Screening crystals that contain carbon by Young's modulus

Of 12 crystals that contain carbon, we looked for one with a Young's modulus of 507 GPa to within 10 GPa, calculating the Young's modulus with MACE-MPA-0 in MACE 0.3.16 for one candidate at a time.

From earlier calculations, the candidates had the following values of formation energy:

| candidate | formation energy (eV/atom) |
|---|---|
| TiNbPC (P4/mmm) | -0.55 |
| ScInC3N6 (R3c) | -0.43 |
| Ta4VC5 (C2/m) | -0.60 |
| TiNbSiC (P4/mmm) | -0.15 |
| Ti2AsC (R-3m) | -0.87 |
| Al2Os6C (P4/mmm) | 0.26 |
| Ni8CN (P4/mmm) | 0.11 |
| HfNb2CN2 (I4mm) | -1.17 |
| Si5Ge2PbC4 (R3) | 0.32 |
| Zr2HfCN2 (I4mm) | -1.55 |
| V4GeSnC4 (P3m1) | 0.14 |
| TaVMoC3 (P3m1) | -0.31 |

We relied on a trend seen earlier for crystals that contain carbon, where those with a higher formation energy mostly had a lower Young's modulus.

The Young's modulus of TaVMoC3, the first candidate, was 421 GPa. This was too low, so the next candidate had a lower formation energy: Ta4VC5, at -0.60 eV/atom. It gave 507 GPa. This was the crystal the search had been looking for, found after two runs.